**Screening films with (100) faces for a target work function**

We have 12 films with (100) faces and want one whose work function is 5.38 eV, give or take 0.06 eV. The work function is calculated with VASP at the PBE level, one crystal at a time.

The table below lists the mean nearest-neighbour distance of each candidate, taken from earlier calculations.

```
candidate	crystal structure	film	mean nearest-neighbour distance (Å)
La2CdCu2(100)	Cmmm	6.5 Å	2.800
WMoSi4(100)	C2/m	7.8 Å	2.548
Mg2SiSnN4(100)	I-4	7.1 Å	1.862
CuAs2(100)	Pnnm	4.7 Å	2.352
WMoSi2As2(100)	–	8 Å, As at the surface	2.629
TiVSi3Ge(100)	C2	8.3 Å	2.489
FeNi4(100)	C2/m	10.8 Å	2.447
CoRuSi2(100)	P2_1	9.2 Å	2.317
SrSi(100)	Cmcm	7.2 Å	2.858
Ni3Cu(100)	I4/mmm	3.5 Å	2.405
AlNi3Si2(100)	–	8 Å, Al at the surface	2.303
NiPtSi2(100)	Pmn2_1	3.5 Å	2.249
```

For films with (100) faces, earlier results suggest that the work function is mostly smaller where the mean nearest-neighbour distance is larger. This is our guide in choosing the next candidate.

We start with SrSi(100), whose work function comes out as 3.34 eV.

The result is below the target, so the next candidate should have a smaller mean nearest-neighbour distance. We choose NiPtSi2(100), with 2.249 Å, and get 4.58 eV.

Too low. Following the rule of thumb, we move to a smaller mean nearest-neighbour distance and try Mg2SiSnN4(100) (1.862 Å), which gives 5.39 eV.

That is close enough to the target of 5.38 eV, so the search ends with this crystal.